## On the share of Ga replaced by Al needed for a given transverse speed of sound in GaSb (zinc blende)

Which share of Ga replaced by Al gives GaSb (zinc blende) a transverse speed of sound of 2.63 km/s, within 0.02 km/s, is determined here by calculations with PET-OMAD-S in UPET. Runs could be performed at 0, 25, 50, 75 and 100 % and at no other settings.

To begin with, a run at 50 % gives 2.38 km/s. Since the value is too low and a single run gives no direction, a second one follows at 0 %, yielding 2.16 km/s.

Going the other way to 75 % gives 2.50 km/s, since the last step led away from the target. The last step went the right way but not far enough, so the next run is at 100 %, further on. It gives 2.63 km/s. That result is within the tolerance, and no further runs were needed.